### Tuning the volume per atom of NiSi2 (fluorite) through the strain along [110] under uniaxial stress

The aim is to find the strain along [110] under uniaxial stress at which the volume per atom of NiSi2 (fluorite) reaches 13.38 Å³ within 0.01 Å³. Each run uses PBE in VASP. Only the settings -2.25, -1.5, -0.75 and 0 % are available for calculation.

Run 1 is at 0 % and gives 13.44 Å³. The search has so far given a value that is too high. We used the fact that stretching a crystal usually gives it more volume to choose the next setting. That setting is −0.75 %. The result is 13.41 Å³.

A straight line through the last two runs reaches the target at about −1.50 %. The nearest available setting is −1.5 %, which gives 13.38 Å³. The deviation from 13.38 Å³ is within the tolerance. In total, the search took three runs.